We need the biaxial strain in the (0001) plane that brings the in-plane stress of MgZn3O4 (P3m1) to -0.98 GPa, within 0.20 GPa. Runs are made with rigid-ion Morse in LAMMPS 22 Jul 2025. Results can be obtained only for -1, -0.5, +0.5 and +1 %.

We begin at -1 % and get -1.85 GPa. The value so far is too low. Since more stretching needs more tensile stress, the next setting is +0.5 %. It gives 0.81 GPa. The last two points, joined by a straight line, hit the target near -0.51 %. Next run: -0.5 %. Result: -0.90 GPa. This is within the tolerance. The search ends after three runs.